Finding the strain along [110] under uniaxial stress that gives ZrN (rock salt) a chosen Fermi velocity

Our target is a Fermi velocity of 10.308 ×10⁵ m/s for ZrN (rock salt), with a tolerance of 0.009 ×10⁵ m/s. The setting we vary is the strain along [110] under uniaxial stress, and each run uses PBEsol in GPAW 26.7.0. Only the settings 0, +0.5, +1 and +1.5 % can be used for runs.

We start at 0 % and obtain 10.420 ×10⁵ m/s. The first run used the setting at one end of the available range, and its result was too high. That leaves only the settings on one side, so the workflow moves on to +1 %, which gives 10.304 ×10⁵ m/s. That is close enough to 10.308 ×10⁵ m/s to fall within the tolerance, and the search stops after two runs. From interpolation between the runs, the setting for exactly 10.308 ×10⁵ m/s is about +0.966 %.